On the biaxial strain in the (010) plane required for a given volume per atom in AlNi (C2/m)

The question addressed here is what biaxial strain in the (010) plane gives AlNi (C2/m) a volume per atom of 12.055 Å³, allowing a deviation of 0.030 Å³. It is answered by calculations with r2SCAN in VASP 6.6.1. The available settings are limited to -2, -1, 0, +1 and +2 %.

Starting at +1 %, the calculation returns 12.326 Å³.

So far the value is too high. It is known that stretching a crystal usually gives it more volume. The search therefore continues with 0 %, and the result is 12.185 Å³.

From a linear estimate based on the last two runs, about −0.9 % is expected to give the target. The calculation is therefore run at −1 % and returns 12.056 Å³.

This value meets the target within the tolerance, and the search is therefore complete.

The table below lists each run described above, in the sequence in which it was performed.

| strain (%) | volume per atom (Å³) |
|---|---|
| 1 | 12.326 |
| 0 | 12.185 |
| −1 | 12.056 |